To see at which strain along [110] under uniaxial stress SrHfO3 (P4/mbm) attains a uniaxial stress of -1.8 GPa, within 0.4 GPa, we run a sequence of calculations with CHGNet 0.3.0+D3(BJ) in the chgnet package. It is worth stating the constraint explicitly: the only settings available for runs are -1.5, -0.75, +0.75 and +1.5 %.

The first calculation is done at +0.75 %. It gives 1.8 GPa.

The value so far is too high. Since more stretching needs more tensile stress, the next setting should lie on the side this indicates, and so we take -1.5 %, which gives -3.7 GPa.

If we draw a straight line through the last two points, it meets the target near -0.72 %. We take -0.75 %, the closest setting we have, and obtain -1.9 GPa.

The result is close enough to the target of -1.8 GPa, and no further runs are needed.